For Ti7C2N5 (C2/m), we are looking for the pressure that gives a mean nearest-neighbour distance of 2.0910 Å within 0.0010 Å. Each run is an r2SCAN calculation in VASP. We can carry out the calculations at 0, 4, 8 and 12 GPa, and at no other settings.

The first run, at 0 GPa, gives 2.1157 Å. So far the result is too high. Since pressure usually brings the atoms closer together, we moved to 8 GPa next, and that gave 2.0985 Å. A linear estimate from the last two runs points to about 11.5 GPa. The nearest available setting is 12 GPa, and it gives 2.0905 Å. We are now within the tolerance of the target, so no further runs are needed. In total the search took three runs.